Finding a crystal with a chosen band gap among films that contain indium

This section searches 13 films that contain indium for one with a band gap of 2.425 eV. A deviation of 0.100 eV is allowed. Each candidate is calculated separately with r2SCAN in VASP 6.6.1. Earlier calculations give the mean nearest-neighbour distance for every candidate. We collect them in the following table.

| candidate | crystal structure | film | mean nearest-neighbour distance (Å) |
|---|---|---|---|
| Ga3In2As4P(11-20) | R3m | 6.1 Å | 2.45 |
| In4AsP3(010) | Cm | 10.5 Å | 2.54 |
| Al2In(11-20) | CdI2 type | 4.5 Å | 2.89 |
| AlGa2InP4(010) | Cm | 3.9 Å | 2.31 |
| NbInO4(001) | P2/c | 7.7 Å | 1.93 |
| InAgSn(11-20) | P3m1 | 3.5 Å | 2.73 |
| In3Pd2(11-20) | P-3m1 | 6.8 Å | 2.74 |
| In2Au(110) | antifluorite | 11.6 Å | 2.83 |
| InPd2(100) | Pnma | 8.4 Å | 2.70 |
| ScInO3(11-20) | R3m | 5.1 Å | 2.00 |
| Ga2In3Sb2As3(11-20) | R3m | 4.3 Å | 2.54 |
| InAs(001) | Pa-3 | 3.8 Å | 2.59 |
| Sc5InN6(100) | C2/m | 4.8 Å | 2.21 |

The choice of candidate follows earlier results. For films that contain indium, the band gap mostly falls as the mean nearest-neighbour distance rises.

The first crystal to be calculated is InPd2(100). It gives 0.000 eV.

This result is too low. So the next candidate should have a smaller mean nearest-neighbour distance. I chose ScInO3(11-20), with a mean nearest-neighbour distance of 2.00 Å. It gives 2.387 eV.

The result lies within the tolerance. This crystal is the answer, found after two runs.